# Finding the pressure that gives ScZnInO4 (R3m) the minimum direct gap I want

Which pressure brings the minimum direct gap of ScZnInO4 (R3m) to 2.047 eV, within 0.020 eV, can be answered with LDA calculations in Quantum ESPRESSO, and that is what was done here. The calculations can only be done at 0, 4, 8 and 12 GPa, not at values in between.

A first calculation at 0 GPa comes out at 1.929 eV.

The first run used the setting at the very end of the range, and its result was too low, so the search continued with the settings on the only side left, beginning with 8 GPa. It gave 2.096 eV.

Following a linear estimate based on the last two runs, the target lies near 5.7 GPa. The nearest available choice, 4 GPa, gives 2.016 eV.

The search ends without a match. Between 4 GPa and 8 GPa, two adjacent settings, the result passes through 2.047 eV, but neither falls within the tolerance. The nearer of the two is 4 GPa, giving 2.016 eV, and a linear estimate places the target near 5.6 GPa.